The aim is to find the strain along [11-20] under uniaxial stress at which the minimum direct gap of AlInAsP (P3m1) reaches 0.95 eV, within 0.01 eV. Calculations with rSCAN in GPAW answer this. The crystal structures had been relaxed with PBE before these calculations. The search is restricted to 0, +1.5, +3 and +4.5 %, since runs are possible at these settings alone.

The search begins at 0 %, which gives 1.09 eV. The first run was made at an extreme setting. Its result was too high. This left only the settings on one side as candidates. The next choice was +3 %, which gave 0.95 eV. The target was 0.95 eV, and this result lies within the tolerance. The search therefore ends.